At which biaxial strain in the (001) plane does the strain normal to the plane of LaSb2 (Cmce) come to -2.4 %, within a tolerance of 0.2 %? To answer this, a series of PET-OMat-S calculations was run in UPET. Calculations are available only at -2.4, -1.2, +1.2 and +2.4 %, so the answer can be given only in terms of these settings.

A first calculation at -2.4 % gives a value of 2.1 %. The present value is too high. Given that a crystal that is stretched in a plane usually gets thinner across it, the appropriate step is towards +1.2 %, and the run at that setting returned -1.2 %. A linear estimate from the two latest runs gives about +2.5 % for the target, and the nearest available setting, +2.4 %, produces -2.4 %. This falls within the tolerance around the target of -2.4 %, so the search closes after three runs.